Searching crystals that contain niobium for a target mean nearest-neighbour distance

Which of 12 crystals that contain niobium has a mean nearest-neighbour distance of 2.7443 Å, within 0.0200 Å? To find out, we calculate the mean nearest-neighbour distance with PBEsol in VASP for one candidate after another. The following table lists the known mean atomic mass of each candidate.

| candidate | mean atomic mass (u) |
|---|---|
| NbGe (rock salt) | 83 |
| Li2Nb2Se3O3 (R3) | 48 |
| SrCaTiNbO6 (Pmmm) | 36 |
| NbCoNiIr (Pmmm) | 101 |
| Li2TaNbO6 (Fm-3m) | 38 |
| NbP (Pnma) | 62 |
| TaNbO4F2 (P4/mmm) | 47 |
| Ba4Hf3NbO12 (Im-3m) | 68 |
| Zr2NbCN2 (Imm2) | 53 |
| ZrNb4CrN6 (P3m1) | 50 |
| Nb2WMo2 (R-3m) | 112 |
| Nb3Ni4WSi4 (Pm) | 67 |

For crystals that contain niobium, earlier results suggest that a higher mean atomic mass usually comes with a larger mean nearest-neighbour distance, and the search follows this.

For the first candidate, Ba4Hf3NbO12, the mean nearest-neighbour distance comes out as 2.2282 Å. Too low. Moving to a higher mean atomic mass, the search takes NbCoNiIr, at 101 u, which returns 2.6016 Å. Since the value falls short of the target, Nb2WMo2 was taken next because of its higher mean atomic mass of 112 u. The result is 2.7351 Å. So this is the crystal that was looked for, and no further candidates need to be checked.